We want the strain along [110] under uniaxial stress that brings the volume per atom of Sr2ZrFeO6 (Fm-3m) to 13.193 Å³, with a tolerance of 0.010 Å³. To find it, we run calculations with MACE-MPA-0 in MACE at several settings. For this exercise, a calculation can be done at -1.6, -0.8, 0 and +1.6 %, but not in between or beyond these values.

As a starting point we take -1.6 %, which gives 13.112 Å³. So far the result is too low. Here it helps that stretching a crystal usually gives it more volume. Following that, we move to 0 %, which gives 13.224 Å³. Drawing a straight line through the last two points, we expect the target near -0.44 %. We run the closest setting, -0.8 %, and get 13.166 Å³. Settings -0.8 % and 0 % sit next to each other and bracket the target of 13.193 Å³, but both results fall outside the tolerance. So there is no setting to report, only the closest one, -0.8 %, which gives 13.166 Å³. Interpolating linearly between the two gives an estimate of about -0.43 %.